**Matching a wanted electron affinity among sheets that contain tellurium**

The goal is a crystal with an electron affinity of 3.888 eV, within 0.040 eV, from a pool of 12 sheets that contain tellurium. Calculations with r2SCAN+rVV10, run in VASP, check the candidates one by one. All geometries had first been relaxed with PBE+D3(BJ), a different method from the one used here. Each candidate's band gap has been calculated before. The values are as follows.

```
candidate                        form  band gap (eV)
Hf2TeSe3                 single layer          0.240
BiSb3Te5Se                   2 layers          0.496
MoTe2            parallel, Te over Te          1.117
Hf3TeS5                  single layer          0.171
As2Te3                       3 layers          0.578
InTe          turned 180°, Te over Te          1.571
Bi2SbAsTe5Se             single layer          0.717
Sb2Te2O                      2 layers          0.515
MnBiSbTe4                    2 layers          0.546
CrGeTe3                      2 layers          0.520
Bi2TeSe2                     2 layers          0.973
Sb2Te3                       2 layers          0.503
```

The search is guided by earlier results for sheets that contain tellurium, in which a larger band gap usually came with a smaller electron affinity.

We begin with BiSb3Te5Se. Its electron affinity comes out as 4.365 eV. Since the result is too high, the search turns to Bi2TeSe2, whose band gap is larger at 0.973 eV. Its result is 4.758 eV. Against the rule of thumb, Bi2TeSe2 takes us further from the target. The band gap is evidently not the only thing that counts, and the search continues. Since the result is too high, the search turns to InTe, whose band gap is larger at 1.571 eV. Its result is 3.872 eV. That is close enough to the target to end the search, after three runs, with this crystal.